This report follows a search among 10 crystals that contain magnesium. The target is a density of 4.29 g/cm³ within 0.20 g/cm³, and we calculate each candidate with LDA in VASP 6.6.1.

We already know the mean atomic mass of all candidates, as the following table shows.

```
candidate,structure,mean atomic mass (u)
LiMg5,P-6m2,21
MgZn2,cubic Laves,52
Mg2Zn,P6_3/mmc,38
MgH2,rutile,9
SrMg,WC type,56
Mg3Si4H2O12,P-1,18
LiMg,P4/mmm,16
CaMg2Bi2,P-3m1,101
Mg3Sb2,P-3m1,63
CaMg,P-3m1,32
```

The search relies on earlier results for crystals that contain magnesium, in which a higher mean atomic mass mostly comes with a higher density.

1. For SrMg, the first candidate, we get 2.56 g/cm³.
2. To bring the value up, we take CaMg2Bi2, a crystal with a higher mean atomic mass of 101 u. The result is 5.95 g/cm³.
3. We are above the target and move to a lower mean atomic mass: Mg3Sb2, at 63 u, yields 4.21 g/cm³.

This crystal is the one the search looks for, so it ends here.